## Search among crystals with the zinc-blende structure for a target lattice parameter a

Among 14 crystals with the zinc-blende structure, I searched for one with a lattice parameter a within 0.0700 Å of 4.9841 Å, calculating the candidates one at a time with rSCAN in GPAW 26.7.0.

The table below gives the known mean atomic mass of every candidate.

```json
[
  {"candidate": "AlP", "mean atomic mass (u)": 28.98},
  {"candidate": "GaN", "mean atomic mass (u)": 41.87},
  {"candidate": "WN", "mean atomic mass (u)": 98.92},
  {"candidate": "NiO", "mean atomic mass (u)": 37.35},
  {"candidate": "InAs", "mean atomic mass (u)": 94.87},
  {"candidate": "BP", "mean atomic mass (u)": 20.89},
  {"candidate": "HfC", "mean atomic mass (u)": 95.25},
  {"candidate": "CuO", "mean atomic mass (u)": 39.77},
  {"candidate": "CdS", "mean atomic mass (u)": 72.23},
  {"candidate": "SnC", "mean atomic mass (u)": 65.36},
  {"candidate": "CdO", "mean atomic mass (u)": 64.20},
  {"candidate": "AlN", "mean atomic mass (u)": 20.49},
  {"candidate": "MgO", "mean atomic mass (u)": 20.15},
  {"candidate": "BiSb", "mean atomic mass (u)": 165.37}
]
```

For crystals with the zinc-blende structure, earlier results indicate that a higher mean atomic mass mostly goes with a larger lattice parameter a, and I chose the candidates with this in mind. I started with MgO, which gives 4.5617 Å. That is too low, so I turned next to a crystal with a higher mean atomic mass: GaN, whose mean atomic mass is 41.87 u. It gives 4.5389 Å. Against the rule of thumb, GaN took the result further from the target. The mean atomic mass alone does not decide the outcome, and the search goes on. Since the result is too low, the next candidate has a higher mean atomic mass. I chose SnC (65.36 u), which gives 5.0359 Å. So this is the crystal that the search was meant to find, reached after three runs.